The task is to find, among 12 crystals that contain potassium, one with a band gap of 8.2 eV to within 0.1 eV. I run r2SCAN+D3(BJ)-ATM in the unnamed code for one candidate after another.

The formation energy of each candidate is known from earlier calculations and is listed below.

| candidate | structure | formation energy (eV/atom) |
|---|---|---|
| K4CdAsP | R3m | -0.5102 |
| KLiTa2O6 | R3 | -2.9015 |
| K4CdP2 | R-3m | -0.4730 |
| K2TaBiO6 | Amm2 | -2.0972 |
| K2TaBiO6 | Fm-3m | -2.1170 |
| K2NaAlF6 | Fm-3m | -3.5029 |
| K2La2ZrSn3O12 | I4mm | -2.7055 |
| K2TaNbO6 | Fm-3m | -2.8811 |
| KNbO3 | C2/m | -2.6895 |
| KNaNb2O6 | R3m | -2.7702 |
| RbKNb2O6 | R3m | -2.7679 |
| KNbO3 | cubic perovskite | -2.8009 |

The choice follows what earlier results show for crystals that contain potassium, namely that the band gap tends to fall as the formation energy rises.

1. The first candidate is KNaNb2O6, with a band gap of 2.7 eV.
2. Below the target. A crystal with a lower formation energy comes next, K2NaAlF6 with -3.5029 eV/atom, giving 8.3 eV.

With this crystal the search is complete after two runs.